This section describes a search for the biaxial strain in the (001) plane at which the calculated density of states near the Fermi level of TiVCo2 (Pmm2) equals 1.261 states/eV per atom within 0.010 states/eV per atom. All runs used PBE as implemented in VASP. Runs are available at -1.2, 0, +1.2 and +2.4 % and at no other settings.

The initial setting of +1.2 % results in 1.357 states/eV per atom. This is too high, and since a single run does not indicate which direction to take, a second run was performed at -1.2 %. It gives 1.173 states/eV per atom. A straight line through the last two runs reaches the target at about -0.1 %. The nearest available setting is 0 %, which gives 1.259 states/eV per atom. With the target of 1.261 states/eV per atom now matched within the tolerance, the search ends after three runs.